The aim is to find, among 14 crystals that contain sulfur, one whose Debye temperature is 238.4 K within 9.0 K. Candidates are done one at a time, with SevenNet-l3i5 in SevenNet. Earlier calculations provide the mean nearest-neighbour distance of every candidate. The table shows them.

| candidate | mean nearest-neighbour distance (Å) |
|---|---|
| Ge5Te3SeS (Cm) | 2.67 |
| Sc4S3O3 (R32) | 2.27 |
| AlGa2InS6 (Cm) | 2.32 |
| Sn4Se5S3 (Cm) | 2.67 |
| Ge3SnTe2S2 (Pm) | 2.63 |
| Ga2NiSe2S2 (C2) | 2.29 |
| Cd4TeSeS2 (P3m1) | 2.62 |
| BeCd2Se2S (I-4m2) | 2.44 |
| TlBiSeS (P4/mmm) | 2.98 |
| Zn5TeSe2S2 (Imm2) | 2.43 |
| LaLuSO2 (P3m1) | 2.23 |
| ZnCd2Se2S (I-4m2) | 2.54 |
| Mg2ZnCdS4 (P4/mmm) | 2.65 |
| Cu2Pt2Te3S (I4/mmm) | 2.67 |

Earlier results on crystals that contain sulfur give a trend. Where the mean nearest-neighbour distance is larger, the Debye temperature is mostly lower. The choice of candidate follows it. First comes ZnCd2Se2S, with a Debye temperature of 204.4 K. The result is below the target, so a crystal with a smaller mean nearest-neighbour distance comes next. This is BeCd2Se2S, with 2.44 Å. Its result is 230.2 K. This is the crystal sought. The search took two runs.